This section determines the strain along [11-20] under uniaxial stress for which CdCN2 (R-3m) has a transverse strain of -0.423 %, with a tolerance of 0.040 %. The calculations were done with VASP at the optB86b-vdW level. Runs are limited to -1.5, -0.75, +0.75 and +1.5 %.

At -1.5 %, the calculated value is 0.431 %. The last value is too high. Because a crystal that is stretched in one direction usually shrinks across it, the search moves to -0.75 %. The result there is 0.215 %. A straight line through the last two points meets the target at about +1.47 %, so the next run is at +1.5 %, the nearest available setting. It gives -0.427 %. The deviation from the target is within the tolerance, which ends the search.